CdSe (zinc blende): finding the share of Se replaced by S that gives a chosen volume per atom

The task is to find the share of Se replaced by S that gives CdSe (zinc blende) a volume per atom of 27.29 Å³, to within 0.20 Å³. The volume per atom is calculated with r2SCAN in VASP. The settings open to calculation are 0, 25, 50, 75 and 100 %.

The search starts at 100 %, where the value is 25.51 Å³.

The opening run sat at one end of the range of settings. Its value is too low. This leaves only the settings on one side. The search continues with 50 %, which yields 27.19 Å³.

This value is close enough to the target of 27.29 Å³. No further run is needed.